The question to be answered is which of 9 crystals of space group P3m1 has a minimum optical phonon frequency of 142.9 cm⁻¹, within 5.0 cm⁻¹. The minimum optical phonon frequency is calculated for one candidate at a time with r2SCAN in the unnamed plane-wave code.

The volume per atom of each candidate is known from earlier calculations and is listed in the table below.

| candidate | volume per atom (Å³) |
|---|---|
| TiNbGe | 17.45 |
| MgZn3Se4 | 23.60 |
| HfNbSi | 19.05 |
| TiWN | 12.09 |
| TiNbC | 13.54 |
| Zr2MoC2N | 11.88 |
| CdS | 25.39 |
| Cd2SeS | 27.09 |
| TiNbSi | 17.35 |

Among crystals of space group P3m1, a larger volume per atom has mostly been found to go with a lower minimum optical phonon frequency. The choice of candidates is guided accordingly.

A first calculation is made for TiNbSi, giving 195.8 cm⁻¹. This is too high, so a crystal with a larger volume per atom is taken next: MgZn3Se4, whose volume per atom is 23.60 Å³. It gives 40.7 cm⁻¹. From a linear estimate based on the last two results, the target should be met at a volume per atom near 19.48 Å³. The closest candidate left is HfNbSi, with 19.05 Å³, for which 143.0 cm⁻¹ is obtained. The crystal sought has thus been found, after three runs.